The task is to find which of 13 films with (10-10) faces reaches a surface energy of 0.69 J/m² ±0.10 J/m². Candidates are run one by one with MACE-MPA-0 in MACE. Each candidate's mean nearest-neighbour distance, from earlier calculations:

\begin{tabular}{lrrr}
\hline
candidate & crystal structure & film & mean nearest-neighbour distance (Å) \\
\hline
TaNbN2(10-10) & P-3m1 & 5.0 Å & 2.1079 \\
Cr2GaC(10-10) & P6\_3/mmc & 12.3 Å & 2.1061 \\
TaN(10-10) & P-62m & 16.3 Å & 2.0612 \\
HfTiN2(10-10) & P-3m1 & 8.0 Å & 2.1249 \\
Pd2Si(10-10) & P-62m & 11.3 Å & 2.4455 \\
Pd2Te3(10-10) & R-3 & 8.1 Å & 2.6363 \\
Zn2Ag(10-10) & P6\_3/mmc & 13.1 Å & 2.6377 \\
Sn3N4(10-10) & P6\_3/m & 7.6 Å & 2.0344 \\
ZrTa2C3(10-10) & P-3m1 & 5.5 Å & 2.0550 \\
PdSb(10-10) & NiAs type & 14.3 Å & 2.7377 \\
In6PN5(10-10) & P31m & 5.5 Å & 2.1418 \\
Ti2NbN3(10-10) & P-3m1 & 7.8 Å & 2.0188 \\
Ti3CN2(10-10) & P-3m1 & 10.5 Å & 2.0272 \\
\hline
\end{tabular}

Earlier results for films with (10-10) faces show that a larger mean nearest-neighbour distance mostly goes with a lower surface energy, which guides the choice here. I started with HfTiN2(10-10). Its surface energy comes out as 1.61 J/m². Since the value is too high, the next candidate is Pd2Si(10-10), whose mean nearest-neighbour distance is larger (2.4455 Å). Result: 1.42 J/m². Too high. A larger mean nearest-neighbour distance should help, so Zn2Ag(10-10) (2.6377 Å) comes next and yields 0.74 J/m². So this one matches 0.69 J/m², and the search ends here.